Longitudinal speed of sound of crystals that contain silicon: selection of a candidate

The question is which of 11 crystals that contain silicon has a longitudinal speed of sound within 0.090 km/s of 5.928 km/s. MACE-MPA-0 calculations in MACE are done for one candidate at a time.

From earlier calculations, the volume per atom of each candidate is known. The values are given in the following table.

| candidate | structure | volume per atom (Å³) |
|---|---|---|
| TaSiSb | P4/nmm | 18.3 |
| Co7Si4 | P-6m2 | 11.4 |
| Mg4Si3SnN8 | P3m1 | 12.0 |
| ScPdSi | P-62m | 16.6 |
| Co3PtRuSi10 | Imm2 | 14.0 |
| Si9GeSn2 | P31m | 23.0 |
| SiGe2SnO8 | Pmmm | 10.0 |
| Ti2SiGeO8 | C2 | 20.0 |
| HfSiC2 | P6_3mc | 13.5 |
| SnSiO4 | Pnc2 | 10.2 |
| WSiGe | Ibam | 14.4 |

Earlier results for crystals that contain silicon show that those with a larger volume per atom mostly have a lower longitudinal speed of sound. This was used to guide the choice.

The first candidate is Co7Si4, with a longitudinal speed of sound of 6.730 km/s.

Since the value is too high, the next candidate should have a larger volume per atom. WSiGe (14.4 Å³) is chosen and gives 6.428 km/s.

A straight line through the last two results puts the target at a volume per atom of about 19.4 Å³. Of the crystals left, Ti2SiGeO8 comes nearest, at 20.0 Å³, and gives 3.708 km/s.

A straight line through the last two results puts the target at a volume per atom of about 15.4 Å³. Of the candidates left, ScPdSi comes nearest, with 16.6 Å³, and it gives 5.920 km/s.

The result matches the target of 5.928 km/s, so this is the crystal sought. The search took four runs.